## Candidates among crystals of space group P31m with a prescribed formation energy

Calculations with r2SCAN+D3(BJ) in VASP, performed for one candidate at a time, were used to find which of 9 crystals of space group P31m has a formation energy of -0.382 eV/atom, within 0.050 eV/atom. The mean atomic mass of each candidate is already known and listed below.

| candidate | mean atomic mass (u) |
|---|---|
| Mg6TeSe5 | 56 |
| SiGeBi2Te6 | 128 |
| Ga5InSe9 | 78 |
| Mg6Te5Se | 72 |
| PtBi2 | 204 |
| Mg3ICl5 | 42 |
| Sn3Se5S | 87 |
| Ge2SnPb3P6 | 89 |
| PtPb2 | 203 |

Earlier results for crystals of space group P31m show that those with a higher mean atomic mass mostly have a higher formation energy, and this trend guided the choice of candidates. Starting with Ge2SnPb3P6, we obtain a formation energy of 0.063 eV/atom. With the value above the target, we turned to Mg6TeSe5, whose mean atomic mass is lower at 56 u, giving -1.389 eV/atom. Following the linear estimate of about 79 u for the mean atomic mass, the next candidate was Ga5InSe9 (78 u), which yields -0.540 eV/atom. Assuming a linear relation between the last two points, the target corresponds to a mean atomic mass of roughly 82 u. Among the candidates left, Sn3Se5S is closest at 87 u, and it yields -0.461 eV/atom. With the results in hand and the search rule applied, the wanted crystal is expected to have a mean atomic mass between 87 u and 89 u. Among the candidates not yet tried, none lies in that range, and the search therefore ends here. The closest value was found for Sn3Se5S, namely -0.461 eV/atom.